This search looks for the biaxial strain in the (100) plane at which the mean nearest-neighbour distance of SiO2 (Pccn) comes to 1.6266 Å, to within 0.0007 Å. PET-OMAD-S+D3(BJ) calculations, run in UPET. Only 0, +1, +2 and +3 % are open for calculation.

The first calculation, at 0 %, returns 1.6126 Å. Current result: too low. Because stretching a crystal usually moves its atoms apart, +1 % is the setting to try next. The run gives 1.6167 Å. Straight-line estimate: +3.4 %. Next run at +3 %, the nearest available, returns 1.6262 Å. The target is met within tolerance after three runs. No further runs.